For SnF2 (P4_12_12), the question is which share of Sn replaced by Ge yields a formation energy of -2.07 eV/atom, within 0.01 eV/atom. The answer is sought through PBEsol calculations performed with GPAW. Calculations are available only at the following settings: 0, 25, 50, 75 and 100 %.

The search begins at 75 %, which gives -2.12 eV/atom.

This is too low. As a single run does not show which direction to take, a second run is made at 100 %. It gives -2.07 eV/atom. The target is thereby reached within the tolerance, which ends the search after a total of two runs.